Finding the shear strain between [11-20] and [1-100] that gives TiS (NiAs type) a chosen minimum optical phonon frequency

The question here is at which shear strain between [11-20] and [1-100] the minimum optical phonon frequency of TiS (NiAs type) comes within 0.60 cm⁻¹ of 258.75 cm⁻¹. I answered it with HSE06 calculations in the unnamed plane-wave code. Calculations are possible at 0, +1.5, +3 and +4.5 % only, and at no other setting.

At +4.5 %, the first run gives 251.67 cm⁻¹. At the extreme setting used first, the result was too low. I therefore turned to the remaining side and ran +1.5 %, which gives 256.89 cm⁻¹.

The linear estimate from the last two runs is about +0.4 %. I used 0 %, the nearest setting available, and it gives 259.79 cm⁻¹. The target of 258.75 cm⁻¹ lies between the results for 0 % and +1.5 %, two neighbouring settings, but neither result is within the tolerance. The closer of the two is 0 %, with 259.79 cm⁻¹. A straight line between the two results reaches 258.75 cm⁻¹ at about +0.5 %.